Which of 9 crystals that contain nitrogen has a density of 8.4 g/cm³, to within 0.2 g/cm³? The density is calculated for one candidate after another with r2SCAN in VASP. Known values of mean atomic mass for the candidates are collected below.

| candidate | mean atomic mass (u) |
|---|---|
| CaTiN2 (P3m1) | 29.0 |
| InBN2 (P3m1) | 38.4 |
| TaNb5C2N4 (C2/m) | 60.5 |
| Ga3BP2N2 (P-4m2) | 38.7 |
| Hf3Nb2MoN6 (P-3m1) | 75.1 |
| Ti2CN (Pmmn) | 30.4 |
| Zr3WMo2N6 (P3m1) | 61.1 |
| Zr2HfN3 (P-3m1) | 67.2 |
| Nb3MoN4 (Pm-3m) | 53.8 |

Guiding the choice is a rule from earlier results for crystals that contain nitrogen: a higher mean atomic mass mostly comes with a higher density.

Starting with InBN2, the calculation gives 6.0 g/cm³. Too low. Next is Nb3MoN4, whose mean atomic mass of 53.8 u is higher, with a result of 8.3 g/cm³. At 8.3 g/cm³, Nb3MoN4 lies within the tolerance, so the search ends after two runs.